Which thickness of a film with (11-20) faces puts the electron affinity of ZnCdTeSe (R3m) where I want it

Question for this entry: at which thickness of a film with (11-20) faces does the electron affinity of ZnCdTeSe (R3m) come to 4.39 eV (within 0.02 eV)? I answer it with PBE runs in VASP 6.6.1. Runs are possible at 6.6, 10.9, 15.3 and 19.7 Å and at no other setting.

Starting at 10.9 Å, I get 4.14 eV.

Too low. With a single point I cannot tell the direction, so I tried 19.7 Å as well and got 4.38 eV. This is within tolerance, so the search ends after two runs.